### Adjusting uniaxial strain along z to reach a set band gap for SiC (P6_3mc)

Search over the uniaxial strain along z for SiC (P6_3mc), target band gap 2.13 eV, tolerance 0.01 eV. Method PBE, program unnamed. Available settings for the runs: 0, +0.75, +1.5 and +3 %. No other values can be run.

At +0.75 % the first run gives 2.18 eV. Above target. To find the direction, a second run at 0 %: 2.22 eV. From a linear estimate through the last two points, the target lies at about +1.69 %. The nearest setting available is +1.5 %, which gives 2.13 eV. The target was 2.13 eV, and this result is within tolerance. Done.

The table gives every run in order of execution.

| strain (%) | band gap (eV) |
|---|---|
| 0.75 | 2.18 |
| 0 | 2.22 |
| 1.5 | 2.13 |